This search looks for a mean nearest-neighbour distance of 2.45 Å, within 0.03 Å, among 8 crystals that contain silicon. Each candidate is calculated in turn with PBEsol in VASP.

For guidance, the known mean atomic mass of each candidate appears below.

```
candidate,structure,mean atomic mass (u)
TiZn2SiO6,R3,30.3
CdSi2SnO6,C2/c,38.3
Zr2SiGeO8,C2,34.3
PdPt2Si,Pmc2_1,131.2
HfNbSi2O8,I-4,38.0
Zr3SiO8,Immm,35.8
ZrTi2NbSi4,Pmm2,49.0
SiSn3C6,R3m,45.6
```

The choice of candidates follows a trend in earlier results for crystals that contain silicon. There, a higher mean atomic mass mostly comes with a larger mean nearest-neighbour distance.

1. We start with ZrTi2NbSi4, which gives 2.62 Å.
2. This exceeds the target. The next candidate has a lower mean atomic mass. We choose Zr2SiGeO8, with 34.3 u, which yields 1.73 Å.
3. By a linear estimate, the target corresponds to a mean atomic mass of about 46.2 u. SiSn3C6, at 45.6 u, is the nearest remaining choice. It yields 1.87 Å.

A total of three runs did not yield the wanted crystal. The search rule, together with these results, points to a mean atomic mass between 45.6 u and 49.0 u. None of the untried candidates has a mean atomic mass within these bounds. The result closest to the target was that of ZrTi2NbSi4, at 2.62 Å.